# Finding the right pressure for a target mean nearest-neighbour distance in HfZnP2 (R3m)

My question here is simple: what pressure brings the mean nearest-neighbour distance of HfZnP2 (R3m) to 2.394 Å, give or take 0.002 Å? To find out, I ran PBE calculations in VASP. I could only run the calculations at 0, 1, 2 and 4 GPa, so the answer has to come from those settings.

The first calculation, at 2 GPa, comes out at 2.418 Å. So far the value was too high. It is well established that pressure usually brings the atoms closer together, so the next setting to try was 4 GPa, and it gave 2.395 Å. That result lies within the tolerance, so two runs were all it took.